**Screening crystals of space group Cm by minimum direct gap**

There are 13 crystals of space group Cm to choose from, and the one wanted has a minimum direct gap of 1.332 eV, to within 0.050 eV. Its minimum direct gap is found by calculations with WC in GPAW, done for one candidate after another. For the relaxation of the crystal structures, r2SCAN was used, a different method from the one behind these values.

The following table gives the mean atomic mass of all candidates, which is known beforehand.

<table>
<tr><th>candidate</th><th>mean atomic mass (u)</th></tr>
<tr><td>Sc2Cd3SnO8</td><td>48.13</td></tr>
<tr><td>Ga5AsP4</td><td>54.74</td></tr>
<tr><td>Sc3AlInN5</td><td>34.67</td></tr>
<tr><td>Y3AlInN5</td><td>47.86</td></tr>
<tr><td>ZnCd6Te6Se</td><td>113.17</td></tr>
<tr><td>MgCd6Te6Se</td><td>110.24</td></tr>
<tr><td>Al6PN5</td><td>21.91</td></tr>
<tr><td>Al2Ga3InN6</td><td>38.50</td></tr>
<tr><td>Cd6HgTe6Se</td><td>122.83</td></tr>
<tr><td>Al3InN4</td><td>31.47</td></tr>
<tr><td>AlInSe3</td><td>75.74</td></tr>
<tr><td>Al5AsP4</td><td>33.37</td></tr>
<tr><td>Mg5HgTe6</td><td>90.64</td></tr>
</table>

Among crystals of space group Cm, the minimum direct gap has mostly been found to decrease as the mean atomic mass becomes higher in earlier results, so this helped decide which candidate to try next.

The first candidate is AlInSe3, and its minimum direct gap comes out as 0.935 eV. The result lies below the target, so Sc2Cd3SnO8 is tried next, as its mean atomic mass is lower (48.13 u). It gives 1.194 eV. The last two results give a straight line. The target lies at a mean atomic mass of about 33.42 u. Of the candidates left, Al5AsP4 is closest (33.37 u). It gives 1.683 eV. A straight line through the two latest results points to a mean atomic mass near 43.96 u. The remaining candidate closest to this is Y3AlInN5 (47.86 u). The calculation yields 1.641 eV. Taking the results so far together with the rule that guided the search, the crystal we were looking for should have a mean atomic mass between 47.86 u and 48.13 u. None of the remaining candidates falls in that range, so the search ends here without a match. The closest result was that of Sc2Cd3SnO8, at 1.194 eV.